We calculate the volume per atom of Ba2LaCu3O7 (Pmmm) with PBEsol in VASP 6.6.1 at several values of the biaxial strain in the (001) plane, and stop when it reaches 13.74 Å³ within 0.05 Å³. We restrict the search to -3, -1.5, 0, +1.5 and +3 %, since the setup allows runs at these settings only.

We start at 0 % and get 13.48 Å³. The result so far is too low. Since stretching a crystal usually gives it more volume, the search moves to +3 %, which gives 13.98 Å³.

By a linear estimate, the target lies at about +1.6 %. The run at +1.5 %, the nearest available setting, gives 13.72 Å³. The result matches 13.74 Å³ within the tolerance, and the search stops after three runs.

The table below lists all runs described above, in the order in which we made them.

```
strain (%),volume per atom (Å³)
0,13.48
3,13.98
1.5,13.72
```